The target was a Young's modulus of 298.24 GPa, with a tolerance of 10.00 GPa, and the candidates were 12 crystals that contain molybdenum. Each run used PET-OMAD-S in UPET and covered a single candidate.

Earlier calculations had given the volume per atom for every candidate. These values are collected in the following table.

\begin{tabular}{lr}
\hline
candidate & volume per atom (Å³) \\
\hline
TiNbMo2 (Cmmm) & 15.844 \\
MoP (NiAs type) & 14.078 \\
MoPb2 (P6\_222) & 21.729 \\
ZrNb2MoN4 (P-3m1) & 10.774 \\
Ag2Mo3 (C2/m) & 15.652 \\
HfMo2Si6 (C222) & 14.022 \\
WMoO4 (Pc) & 10.977 \\
TiVMo (Imma) & 15.455 \\
WMoSi4 (Cmme) & 13.326 \\
WMoC (Pmn2\_1) & 12.238 \\
In6MoO12 (R-3) & 12.330 \\
ScNbVMo (Pm) & 16.386 \\
\hline
\end{tabular}

Earlier data on crystals that contain molybdenum showed a larger volume per atom mostly paired with a lower Young's modulus. The next candidate was chosen with this in mind.

For the first candidate, Ag2Mo3, the calculation gave 136.86 GPa. Since the value was below the target, the search moved to a smaller volume per atom with WMoO4, at 10.977 Å³, which gave 299.55 GPa. For WMoO4, the calculation gave 299.55 GPa, which met the target of 298.24 GPa.